Exercise: the mean nearest-neighbour distance of MgZnO2 (R-3m) as a function of the strain along [0001] under uniaxial stress

For MgZnO2 (R-3m), we look for the strain along [0001] under uniaxial stress at which the mean nearest-neighbour distance comes to 2.144 Å, allowing a deviation of 0.001 Å. Each run uses optB88-vdW in SIESTA. Calculations are available only at the following settings: 0, +1.5, +3 and +4.5 %.

To start, we try 0 %, which gives 2.132 Å. Recall that stretching a crystal usually moves its atoms apart. The value so far being too low, the next run takes +1.5 %, and the result is 2.137 Å. Fitting a straight line to the last two results puts the target at roughly +3.6 %. Running at +3 %, the nearest setting, gives 2.144 Å. That value lies close enough to the target of 2.144 Å, and the search stops after three runs.

For reference, all runs from this exercise are collected here in the order they were carried out.

```
strain (%)  mean nearest-neighbour distance (Å)
0                                         2.132
1.5                                       2.137
3                                         2.144
```